Target: a lattice parameter b of 3.72 Å (within 0.01 Å) for HfPtSe4 (P2/m). The pressure is varied and each setting is calculated with PBE+D3(BJ) in GPAW. The entries for this crystal cover 0, 2, 4, 6 and 8 GPa and no other settings.

The search begins at 0 GPa with a result of 3.74 Å. The current result is too high, and pressure usually shortens the lattice parameters. The search therefore moves to 2 GPa. This gives 3.72 Å. With this run the target of 3.72 Å is reached within the tolerance, after two runs in all.